Which of the crystals that contain zirconium reaches the target longitudinal speed of sound

The target is a longitudinal speed of sound of 5.807 km/s, within 0.100 km/s, among 17 crystals that contain zirconium. We evaluate the candidates singly with SevenNet-l3i5 in SevenNet 0.13.0.

The known mean atomic mass of all candidates appears in the table below.

| candidate | mean atomic mass (u) |
|---|---|
| ZrTi2NbSi8 (Cm) | 42 |
| ZrHf2SnO8 (Cm) | 58 |
| Zr3Hf3AlGe (R-3) | 114 |
| ZrRu3B2 (P6/mmm) | 69 |
| ZrHfCN (P4/mmm) | 74 |
| Ce3ZrO8 (P4/mmm) | 53 |
| La3ZrO (Pm-3m) | 105 |
| ZrNbSiC (R3m) | 56 |
| ZrGeO4 (Pc) | 38 |
| Zr4NbN5 (R-3m) | 53 |
| Zr3Mn3Ir3Si2Ge (Imm2) | 95 |
| ZrHf3O8 (Cm) | 63 |
| ZrHf2NbN4 (I-4m2) | 75 |
| BaZr2PbO6 (Pmm2) | 62 |
| ZrHf3Si8 (Amm2) | 71 |
| ZrHfN2 (P-6m2) | 74 |
| ZrSi (Cmcm) | 60 |

Earlier work on crystals that contain zirconium shows the longitudinal speed of sound mostly falling as the mean atomic mass rises, so candidates with a higher mean atomic mass are expected to have a lower longitudinal speed of sound.

For BaZr2PbO6, the first candidate, we obtain a longitudinal speed of sound of 5.554 km/s. Since the value lies below the target, we choose a lower mean atomic mass and calculate ZrHf2SnO8 (58 u), which gives 5.846 km/s. This crystal is the one the search looks for, so it ends here.